The question was which of these 12 crystals of space group P2_1/c has a minimum direct gap of 2.63 eV, give or take 0.20 eV. I ran the candidates one by one with PBE in GPAW 26.7.0. The structures were relaxed first, with r2SCAN. These calculations used them as they were.

The mean atomic mass is already known for every candidate. Here it is:

```
candidate  mean atomic mass (u)
LaYAl2O6                  37.78
TaNO                      70.32
Na3ScF6                   22.79
Na3LuF6                   35.79
K2TiCl6                   37.64
K2TeCl6                   46.50
LuYAl2O6                  41.38
K2SnCl6                   45.51
Bi2O3                     93.19
CuP2                      41.83
AuTeI                    150.49
PbSe2O5                   55.64
```

Earlier results for crystals of space group P2_1/c show that those with a higher mean atomic mass mostly have a smaller minimum direct gap. I used that to pick the next candidate. First up was Na3LuF6. The result was 5.80 eV. Too high. Next was Bi2O3, with a higher mean atomic mass of 93.19 u. The result was 2.53 eV. This one fits, so I stopped here.